The target is a static permittivity of 11.81 for SiO2 (P4_2/mnm), with a tolerance of 0.10. We vary the share of Si replaced by Ge and calculate each setting with LDA in VASP 6.6.1. For this question the available settings are 0, 25, 50, 75 and 100 %. Intermediate values cannot be run.

At 25 %, the first calculation gives 10.98.

The result lies below the target, but a single run says nothing about the direction. A second run at 75 % gives 12.32.

A linear estimate from the last two runs puts the target near 56 %. We run at 50 %, the closest setting available, and get 11.85.

The result lies within the tolerance, which completes the search after three runs.